Which of 9 crystals of space group P1 has a Young's modulus of 241.49 GPa, within 3.00 GPa? The Young's modulus is calculated with GFN1-xTB in tblite, one candidate at a time. Earlier calculations provide the following mean nearest-neighbour distance for the candidates.

| candidate | mean nearest-neighbour distance (Å) |
|---|---|
| AlGa2As2P | 2.42 |
| Al3Ga3As4P2 | 2.40 |
| HfSi4PbN8 | 1.79 |
| B4AsPN2 | 1.64 |
| AlGaInAs3 | 2.43 |
| Al5InAs2P4 | 2.40 |
| Al3Ga4As7 | 2.44 |
| Al2Ga4As5P | 2.42 |
| In5AsP3N | 2.45 |

The choice is guided by earlier results for crystals of space group P1. In these, a larger mean nearest-neighbour distance mostly accompanies a lower Young's modulus.

For the first candidate, AlGaInAs3, the calculated Young's modulus is 54.47 GPa.

A value below the target calls for a smaller mean nearest-neighbour distance. The choice is HfSi4PbN8, whose mean nearest-neighbour distance is 1.79 Å, and its result is 132.84 GPa.

The value lies below the target. Next comes B4AsPN2, which has a smaller mean nearest-neighbour distance, namely 1.64 Å, and gives 241.80 GPa.

This is the crystal sought. The search ends after three runs.